Among 9 crystals of space group P4/mmm, we look for a longitudinal speed of sound of 2.89 km/s, within 0.10 km/s. Calculations with MACE-MPA-0 in MACE 0.3.16 test the candidates one after another.

For every candidate, the mean atomic mass is known in advance:

| candidate | mean atomic mass (u) |
|---|---|
| LaSnPb2 | 168.0 |
| LaYGa2O6 | 46.3 |
| AlGaRu2 | 74.7 |
| Mn3Cu5Ag2 | 69.8 |
| LaYAl2O6 | 37.8 |
| SrCaSn2O6 | 46.1 |
| TaWGe4 | 109.2 |
| BaSrTaSnO6 | 62.1 |
| Ba2NbBiO6 | 67.3 |

We can use a trend here. Earlier results for crystals of space group P4/mmm show that the longitudinal speed of sound is mostly lower where the mean atomic mass is higher. This points to the next candidate.

The first candidate is BaSrTaSnO6. Its longitudinal speed of sound comes out at 5.13 km/s.

That is too high. So a crystal with a higher mean atomic mass comes next: TaWGe4, whose mean atomic mass is 109.2 u. It gives 5.23 km/s.

For TaWGe4, the value went the wrong way. So mean atomic mass alone does not decide the result. We continue. Since the value exceeds the target, the search moves to a higher mean atomic mass and takes LaSnPb2 (168.0 u). Its result is 2.91 km/s.

That is close enough to 2.89 km/s. The search ends after three runs.